The aim is to find, by calculation with PBE in ABINIT, the strain along [0001] under uniaxial stress for which the minimum direct gap of SrBi2O6 (P-31m) equals 1.622 eV within 0.005 eV. Before these calculations, all structures were relaxed with PBEsol. Calculations are available at -3, -1.5, 0, +1.5 and +3 % and at no other settings.

We begin at +1.5 %, where the calculation yields 1.612 eV.

Because one result cannot indicate the direction, and this one lies below the target, a second point at -1.5 % is calculated. It comes out at 1.531 eV.

Going in the opposite direction, to +3 %, gives 1.635 eV, since the previous step had led the wrong way.

The neighbouring settings +1.5 % and +3 % bracket the target of 1.622 eV, yet neither result lies within the tolerance. The closer of the two is +1.5 %, with 1.612 eV. A straight line between the two results reaches the target at about +2.2 %.